### Which biaxial strain in the (0001) plane gives CoNiRuSi6 (P3m1) the wanted mean nearest-neighbour distance

For CoNiRuSi6 (P3m1), the biaxial strain in the (0001) plane giving a mean nearest-neighbour distance of 2.3524 Å within 0.0010 Å is sought by calculation (MACE-MPA-0, MACE 0.3.16). Available settings for the runs: 0, +1, +2 and +3 %. No other values can be run.

Run 1, at 0 %, gives 2.3385 Å. So far the value is too low. The next run uses +1 %, chosen because stretching a crystal usually moves its atoms apart. It gives 2.3454 Å. A straight line through the last two runs reaches the target at about +2.0 %. Nearest available setting +2 %: 2.3525 Å. That meets the target 2.3524 Å within tolerance. Search stopped after three runs.